Choice of biaxial strain in the plane normal to [001] for a set band gap of AgRhS2O8 (C2/m)

The question is at which biaxial strain in the plane normal to [001] the band gap of AgRhS2O8 (C2/m) reaches 1.20 eV, within 0.01 eV. Calculations with PBEsol in the unnamed plane-wave code answer it. The permitted settings are -3.39, -3.06, -1.66 and 0 %. Runs at other settings are not possible.

The search starts at 0 %. The value there is 1.13 eV. The first setting tried was the outermost one available. The value it produced was too low. Only one direction is left open. The next run uses −3.06 % and returns 1.23 eV. A straight line through the last two runs reaches the target at about −2.14 %. The nearest available setting is −1.66 %. It gives 1.19 eV. This is close enough to the target. No further runs are needed.